# Biaxial strain in the (0001) plane required for a target maximum zone-centre phonon frequency without LO shift in TiO2 (P3_221)

The aim was a maximum zone-centre phonon frequency without LO shift of 961.57 cm⁻¹ for TiO2 (P3_221), with a tolerance of 1.00 cm⁻¹, reached by varying the biaxial strain in the (0001) plane. All runs were done in UPET 0.3.1 at the PET-OMAD-S level. Runs were available for -1.6, -0.8, 0, +0.8 and +1.6 %, and only for these.

Starting at -1.6 %, the calculation returned 977.76 cm⁻¹.

The value from the first run was too high. That run had used an extreme setting, so all remaining settings lay on one side of it, and -0.8 % came next, giving 972.46 cm⁻¹.

The straight line through the last two points crossed the target at about +0.84 %. At +0.8 %, the nearest setting, the result was 961.67 cm⁻¹.

With this the target of 961.57 cm⁻¹ was met within the tolerance, and the search stopped.

The runs described above are listed below in the order in which they were carried out.

| strain (%) | max. phonon at Γ, no LO shift (cm⁻¹) |
|---|---|
| -1.6 | 977.76 |
| -0.8 | 972.46 |
| 0.8 | 961.67 |